## Finding a target density among crystals that contain nitrogen

The task is to find, among 10 crystals that contain nitrogen, a crystal with a density of 7.14 g/cm³, within 0.40 g/cm³. We calculate the density for one candidate after another, with PBEsol in VASP 6.6.1.

For every candidate the mean atomic mass is known in advance, as listed below.

| candidate | structure | mean atomic mass (u) |
|---|---|---|
| W6P5N | P-62m | 105.99 |
| Ti2Mo2CN | I-4m2 | 52.28 |
| YInN2 | Cm | 57.94 |
| Ba3P6N8O6 | P-3 | 35.04 |
| SrCaN | P2/c | 47.24 |
| MgSnN2 | P3m1 | 42.76 |
| Mg2ZnN2 | P-3m1 | 28.40 |
| Sc4Al2GaInN8 | P2/m | 33.15 |
| ZrTaW2N4 | R-3m | 86.99 |
| TaW2N3 | Amm2 | 98.44 |

Among crystals that contain nitrogen, a higher mean atomic mass has mostly gone together with a higher density in earlier results. This helps us decide which candidate to try next.

We start the search with Mg2ZnN2 and obtain 4.19 g/cm³. That lies below the target, so we look for a higher mean atomic mass. The choice is SrCaN, whose mean atomic mass is 47.24 u, and the result is 3.01 g/cm³. The result for SrCaN moved away from the target, against the rule of thumb, so the mean atomic mass is not all that counts. We continue the search. We are below the target, and a crystal with a higher mean atomic mass comes next: ZrTaW2N4, at 86.99 u. Its result is 13.71 g/cm³. The last two results give a linear estimate. The target should lie at a mean atomic mass of about 62.58 u. Among those left, YInN2 is closest at 57.94 u. It yields 7.16 g/cm³. Since this falls within the tolerance, this crystal is the answer, found after four runs.